Looking through crystals that contain calcium to match a required shortest interatomic distance

Among 12 crystals that contain calcium, the aim was to find one with a shortest interatomic distance of 3.426 Å, within 0.040 Å. Each candidate was calculated separately with r2SCAN in the unnamed plane-wave code.

For all candidates, the mean atomic mass was already available, as shown in the table.

```
candidate                  mean atomic mass (u)
CaPb (P4/mmm)                               124
CaHBr (P4/nmm)                               40
Ba2CaTeO6 (Fm-3m)                            54
CaO (rock salt)                              28
CaF2 (fluorite)                              26
Ca3P2 (P-3m1)                                36
CaTiO3 (cubic perovskite)                    27
CaO (zinc blende)                            28
K2CaC2O6 (R-3m)                              22
CaSe (zinc blende)                           60
CaAlSiH (P3m1)                               24
CsCaH3 (cubic perovskite)                    35
```

For crystals that contain calcium, earlier results had shown that a higher mean atomic mass mostly went with a larger shortest interatomic distance. The next candidate was chosen with this in mind.

The search began with CaSe. Its shortest interatomic distance came out as 2.840 Å. To bring the value up, a candidate with a higher mean atomic mass was needed. The choice was CaPb, at 124 u, and its result was 3.417 Å. This matched the target of 3.426 Å, and the search was stopped.